### AlCo3C (Pm-3m): setting the mean nearest-neighbour distance by changing the shear strain between [110] and [001]

For AlCo3C (Pm-3m), the shear strain between [110] and [001] is changed until the mean nearest-neighbour distance is 1.9861 Å, within 0.0004 Å. All runs are done with PBEsol in CP2K 2026.2. Only the values 0, +1.5, +3 and +4.5 % can be sampled in the calculations.

We start at 0 %. The result is 1.9913 Å. Run one used the outermost setting, and the value came out too high. The remaining settings are all on one side. The search moved to +1.5 %. This run gave 1.9885 Å. The last two runs, joined by a straight line, point to about +2.8 %. At +3 %, the nearest available setting, the result is 1.9859 Å. This value is close enough to the target. The search is complete after three runs.